## Which of the cadmium-doped crystals reaches the wanted maximum gap near the Fermi level?

We search 14 cadmium-doped crystals for one with a maximum gap near the Fermi level of 1.436 eV, within 0.050 eV, and calculate each candidate in turn with r2SCAN in VASP 6.6.1. The table below lists the change in volume per atom of each candidate from earlier calculations.

\begin{tabular}{lrrr}
\hline
candidate & crystal structure & defect & change in volume (\%) \\
\hline
Ga3InP4 & Amm2 & Cd-doped, cell of 32 atoms & -0.247 \\
Ga5InP6 & P3m1 & Cd-doped, cell of 36 atoms & 1.067 \\
Al2GaInSb4 & Cm & Cd-doped, cell of 32 atoms & -0.308 \\
Ga3In3As5P & Pmm2 & Cd-doped, cell of 24 atoms & -0.125 \\
Zn3SeS2 & P3m1 & Cd-doped, cell of 36 atoms & 1.525 \\
LiMnF3 & R-3 & Cd-doped, cell of 40 atoms & 4.543 \\
AlGaAsP & Pmm2 & Cd-doped, cell of 32 atoms & 1.238 \\
NaCrSe2 & R-3m & Cd-doped, cell of 28 atoms & -0.025 \\
Al2Ga3InP6 & Pmm2 & Cd-doped, cell of 24 atoms & 1.682 \\
Sc4InN5 & I4/mmm & Cd-doped, cell of 50 atoms & 0.264 \\
Al4Sb3As & Amm2 & Cd-doped, cell of 32 atoms & 0.749 \\
AlGa2In2Sb5 & Imm2 & Cd-doped, cell of 30 atoms & 0.987 \\
InAlSb2 & R3m & Cd-doped, cell of 28 atoms & 0.822 \\
TlS & I4/mcm & Cd-doped, cell of 32 atoms & -2.663 \\
\hline
\end{tabular}

Earlier results for cadmium-doped crystals show that those with a larger change in volume per atom mostly have a larger maximum gap near the Fermi level. We use this to guide the choice.

We start with Cd-doped Al2Ga3InP6, which gives 1.509 eV. We need a lower result, so we take Cd-doped Zn3SeS2, with a smaller change in volume per atom of 1.525 %. The calculation gives 1.944 eV. The result for Cd-doped Zn3SeS2 moves away from the target, against the rule of thumb, so the change in volume per atom does not decide everything. Since the value is too high, we try Cd-doped Ga3In3As5P, which has a smaller change in volume per atom (-0.125 %). It gives 0.375 eV. From the last two points, a straight line gave about 0.991 % for the change in volume per atom at the target. Cd-doped AlGa2In2Sb5, with 0.987 %, was nearest among those left and gave 0.361 eV. The result for Cd-doped AlGa2In2Sb5 runs against the rule of thumb, so other factors besides the change in volume per atom play a part. Since the value is too low, we try Cd-doped AlGaAsP, which has a larger change in volume per atom (1.238 %). It gives 1.426 eV. This is the crystal we look for, and no further candidates are needed.